For ScInN2 (P3m1), an electronic permittivity of 6.90 is wanted, within 0.01. The biaxial strain in the (0001) plane that gives it is found from PBEsol calculations in Quantum ESPRESSO 7.5. Runs are possible only at -1.5, -0.75, 0, +0.75 and +1.5 %.

A first run at +0.75 % gives 6.99. The value is too high. Which way to go cannot be told from one run. A second run at 0 % gives 6.92. The last change helped, but not enough. So the search goes further, to -1.5 %. There, 6.82 is found. The results at -1.5 % and 0 % lie on either side of the target. A run at -0.75 %, between the two, gives 6.86. The target of 6.90 is bracketed by -0.75 % and 0 %. These settings are neighbours, so nothing lies between them. Neither result is within the tolerance. 0 % gives the closest value, 6.92. The estimate from a straight line between the two is about -0.25 %.